Among 10 crystals that contain tin, we look for a band gap of 2.52 eV, within 0.10 eV. The band gap of each candidate is calculated in turn, with r2SCAN in VASP 6.6.1. Keep in mind that the structures were not relaxed with the same method: the relaxation was done with PBE. The mean atomic mass of all candidates is known beforehand and is given in the table.

| candidate | structure | mean atomic mass (u) |
|---|---|---|
| MgSnO3 | I4/mcm | 38.20 |
| TiSn3S8 | R-3m | 55.04 |
| SnSiO4 | P2_1/c | 35.13 |
| Sr2MnSnO6 | P-3m1 | 44.49 |
| CoNiSn4 | P4/nmm | 98.74 |
| SrSn2PbO6 | Pmm2 | 62.82 |
| Sn2TeSe | P4/mmm | 111.00 |
| SrSnS3 | Pnma | 60.50 |
| CdSnTeSe | R3m | 109.42 |
| Mg2ZnCdSn4O12 | Pm | 44.66 |

Earlier results for crystals that contain tin show that those with a higher mean atomic mass mostly have a smaller band gap. We use this to guide the choice. We start with Mg2ZnCdSn4O12. Its band gap is 1.93 eV. The result is below the target, so the next candidate should have a lower mean atomic mass. We take SnSiO4, whose mean atomic mass is 35.13 u, and get 2.51 eV. This crystal meets the target of 2.52 eV within the tolerance, so it is the one we were looking for. The search took two runs.